We search for the share of C replaced by Cl that brings the lattice parameter a of NbC (rock salt) to 4.5411 Å ± 0.0070 Å. All runs use PET-OMAD-S in UPET 0.3.1. Runs are possible only at 0, 6.25, 12.5 and 25 %.

At 25 %, the first run gives 4.5946 Å.
The first run used a setting at one end of the range. Its result was too high. Only settings on one side remain, so the next run uses 12.5 %. It gives 4.5398 Å.
That is close enough to 4.5411 Å. No further runs are needed.
By interpolation, a value of exactly 4.5411 Å corresponds to about 12.80 %.